Looking for a crystal with a chosen band gap among crystals of space group R-3m

In this part I wanted to find out which of 11 crystals of space group R-3m has a band gap of 2.59 eV, within 0.10 eV. I calculated the band gap for one candidate at a time with PBEsol in the unnamed plane-wave code. From earlier calculations, I already knew the shortest interatomic distance of each candidate. These values are listed here:

| candidate | shortest distance (Å) |
|---|---|
| Co7W6 | 2.347 |
| B6P | 1.733 |
| Hf3N4 | 2.025 |
| Mg | 3.167 |
| K2Sn2O3 | 2.044 |
| Re | 2.727 |
| NaLaO2 | 2.423 |
| Sb | 2.911 |
| FeAgO2 | 2.041 |
| B6As | 1.726 |
| LuAgSe2 | 2.801 |

For crystals of space group R-3m, earlier results suggest that the band gap is mostly smaller when the shortest interatomic distance is larger. I used this rule to pick candidates. For K2Sn2O3, the first candidate, I got a band gap of 0.98 eV. Since the result was below the target, I moved to a smaller shortest interatomic distance and tried B6As (1.726 Å), which gave 2.62 eV. I took this crystal as the answer, having made two runs.